This memo tracks a search through 16 crystals that contain fluorine for a minimum direct gap of 4.45 eV, within 0.20 eV. Each candidate is run separately with PBE in VASP 6.6.1.

From earlier calculations, the candidates have the following values of formation energy:

```
candidate   structure  formation energy (eV/atom)
Na3ScBr4F2     I4/mmm                      -2.139
CaMgI2F2         R-3m                      -1.942
CaZnI2F2         R-3m                      -1.733
Sr3CaF8         Pm-3m                      -3.927
RbMg2BO3F2        R32                      -2.813
RbTlF4         P4/mbm                      -2.147
SrF2           rutile                      -3.855
HfGe3F10         Pmmm                      -2.435
Pt3PO4F3           R3                      -0.863
Na3ScCl4F2     I4/mmm                      -2.304
Na3Ag2F5         Immm                      -2.004
LiMgF3           Cmcm                      -3.234
CaCdF4           Pmmn                      -3.055
NaTiTlF6        F-43m                      -2.992
CsRbGeF6        F-43m                      -2.758
RbHg2BO3F2        R32                      -1.527
```

For crystals that contain fluorine, earlier results point to a trend: as the formation energy goes up, the minimum direct gap mostly goes down. So a higher formation energy suggests a smaller minimum direct gap, and we pick accordingly.

For the first candidate, CsRbGeF6, the minimum direct gap is 5.97 eV.

That is too high, so we move to a crystal with a higher formation energy: Na3ScBr4F2, at -2.139 eV/atom. It gives 3.57 eV.

From the last two runs, a linear estimate suggests a formation energy near -2.366 eV/atom. Na3ScCl4F2 is closest among the rest at -2.304 eV/atom, and it comes out at 4.38 eV.

The search is done, since this crystal is the match. Total: three runs.